The aim is to find the biaxial strain in the (001) plane at which the volume per atom of Sr2InSbN4 (C2/m) reaches 14.59 Å³, within 0.03 Å³. Calculations with PET-OMat-S in UPET 0.3.1 answer this. The set of possible settings was limited to -1.5, -0.75, 0, +0.75 and +1.5 %.

The starting point is 0 %. It gives 14.85 Å³.

The value obtained so far is too high. Since stretching a crystal usually gives it more volume, the search moves to -0.75 %. This run gives 14.72 Å³.

Fitting a straight line to the last two runs points to about -1.50 %. We take -1.5 % as the nearest option. The result is 14.59 Å³.

The result falls within the tolerance. In total, the search took three runs.